**Effect of shear strain between [110] and [001] on the mean nearest-neighbour distance of CuPt3 (Cu3Au type)**

This search finds the shear strain between [110] and [001] that brings the mean nearest-neighbour distance of CuPt3 (Cu3Au type) to 2.719 Å, with a tolerance of 0.002 Å. All runs were done with MEAM in LAMMPS. Keep in mind that the calculations are available at 0, +1.2, +2.4 and +3.6 % and at no other settings.

Run 1 is at 0 % and yields 2.729 Å.

Starting from an extreme setting, the first result was too high. Settings on that side are exhausted by definition, so we move inward to +2.4 %. The result there is 2.706 Å.

A straight line through the last two runs reaches the target at about +1.0 %. The nearest available setting is +1.2 %, which gives 2.718 Å.

The target is met at +1.2 %, with 2.718 Å.